To find which of 11 crystals that contain tungsten reaches a maximum zone-centre phonon frequency without LO shift of 658.03 cm⁻¹ within 20.00 cm⁻¹, the candidates are calculated one by one with MACE-MPA-0 in MACE 0.3.16.

For each candidate, the volume per atom is already known from earlier calculations and is given in the following table.

| candidate | volume per atom (Å³) |
|---|---|
| Sr2CaWO6 (Pmmn) | 14.92 |
| HfWSi4 (P2/c) | 14.69 |
| Sc2WN2O2 (P-6m2) | 12.47 |
| TiWMoSi3 (Amm2) | 14.20 |
| NbV2WO8 (Pmmm) | 11.60 |
| Ti3WSi4 (Pmmm) | 14.56 |
| TaNbWAsP2 (Cm) | 15.59 |
| NbWGe4 (P4/mmm) | 15.98 |
| WMoSi4 (Cmmm) | 13.54 |
| Ta3Nb4WC4 (P3m1) | 13.78 |
| TiCu2W (P4/mmm) | 14.28 |

Within crystals that contain tungsten, earlier results show that the maximum zone-centre phonon frequency without LO shift is mostly lower where the volume per atom is larger. This tendency guides the selection.

1. The first candidate is Ti3WSi4, with a maximum zone-centre phonon frequency without LO shift of 378.28 cm⁻¹.
2. Too low a result points to a smaller volume per atom, and Sc2WN2O2, at 12.47 Å³, is calculated next, yielding 598.48 cm⁻¹.
3. A straight line through the last two results puts the target at a volume per atom of about 11.90 Å³. Of the candidates left, NbV2WO8 comes nearest at 11.60 Å³, and it gives 651.17 cm⁻¹.

The tolerance is satisfied, which identifies this crystal as the one the search was looking for.